Calculations with PBEsol in VASP 6.6.1, made for one candidate at a time, are used to identify which of 12 crystals of four elements has an effective electron mass of 0.194 mₑ, within 0.040 mₑ.

For each candidate, the band gap is known from earlier calculations and is given here.

| candidate | structure | band gap (eV) |
|---|---|---|
| Zn5PbSe4S2 | Cm | 0.8 |
| CaMgSnO4 | I4mm | 2.1 |
| Mg3Zn2SnO6 | Cm | 1.1 |
| Zn2Cd2TeSe3 | R3m | 0.4 |
| TaNbBi2O8 | Pm | 2.1 |
| Ca2InAgSe4 | I-42m | 1.2 |
| CsLuHf2O6 | Pmm2 | 4.0 |
| Li4AgBr2Cl3 | Immm | 2.8 |
| Nb2GaInO8 | P2 | 3.2 |
| MgSc2SnO6 | P-6m2 | 1.3 |
| ScTaPb2O6 | Fm-3m | 2.5 |
| HfTiSn2O6 | Amm2 | 1.9 |

For crystals of four elements, earlier results indicate that the effective electron mass is mostly larger where the band gap is larger. This trend guides the choice.

Calculation begins with MgSc2SnO6, which gives 0.627 mₑ. Because the last result is too high, Zn2Cd2TeSe3 is chosen next for its smaller band gap, 0.4 eV. It yields 0.063 mₑ. Joining the last two results by a straight line gives a band gap of roughly 0.6 eV for the target. With a band gap of 0.8 eV, Zn5PbSe4S2 is the closest of those left, and its result is 0.180 mₑ. In total three runs were needed to find the crystal that was looked for.